The task is to find the biaxial strain in its plane at which MoTe2 (single layer) has an electron affinity of 3.603 eV, within 0.010 eV. The calculations are carried out with HSE06 in VASP 6.6.1. Each crystal structure was first relaxed with PBE, and the calculations were then performed on the relaxed structures. The runs are restricted to -1, -0.5, 0, +0.5 and +1 %, and no other settings can be used.

At 0 %, the first calculation gives 3.676 eV.

That value is too high, but a single run does not show in which direction to move. A second run at -0.5 % gives 3.604 eV. This is within the tolerance, so the search stops here.